For RbHf2GaO6 (P4/mmm), the pressure is sought at which the volume per atom equals 14.098 Å³ within a tolerance of 0.040 Å³. The calculations use PBEsol in VASP. At settings other than 0, 2.5, 5, 7.5 and 10 GPa, no runs could be done.

At 0 GPa, the first calculation yields 14.340 Å³.

The current result is too high, and pressure lowers the volume per atom. This fixes the side on which the next setting is chosen. At 2.5 GPa the calculation gives 14.118 Å³. The result therefore agrees with the target of 14.098 Å³ within the tolerance, and no further run is needed.